I have 8 crystals of space group P-43m to choose from, and I want one with a Grüneisen parameter of 0.863 within 0.020. I compute the Grüneisen parameter for one candidate at a time, with PBE in VASP. Here are the known values of the shear modulus for the candidates, taken from earlier calculations.

\begin{tabular}{lr}
\hline
candidate & shear modulus (GPa) \\
\hline
Al4Sb3P & 32.2 \\
Si7Ge & 61.0 \\
AlB3N4 & 238.8 \\
Si3C5 & 216.7 \\
SiC7 & 336.4 \\
Si7C & 72.6 \\
Al3BN4 & 145.5 \\
Al4SbP3 & 41.0 \\
\hline
\end{tabular}

I used a trend from earlier results for crystals of space group P-43m. Those with a higher shear modulus mostly also have a larger Grüneisen parameter.

First I calculated Si7Ge, and the Grüneisen parameter is 0.544. Since the result is too low, I moved to AlB3N4, whose shear modulus is higher at 238.8 GPa. The result is 0.992. From a linear estimate over the last two runs, the shear modulus should be about 187.6 GPa. The closest remaining candidate is Si3C5 at 216.7 GPa, which gives 0.873. With this result, I have found the crystal I was looking for, after three runs.